The question is at which pressure the lattice parameter c of Zr3NbO8 (R-3m) reaches 34.53 Å, within 0.02 Å. I answered it with PBEsol calculations in VASP. The available settings for runs are 0, 2.5, 5 and 7.5 GPa, and no others.

Starting at 0 GPa gives 34.86 Å. The value so far is too high. Since pressure usually shortens the lattice parameters, the next run was 2.5 GPa, which gave 34.74 Å. A straight line through the last two runs reaches the target at about 6.9 GPa. The nearest available setting is 7.5 GPa, which gives 34.53 Å. This lies within the tolerance of the target, which ends the search.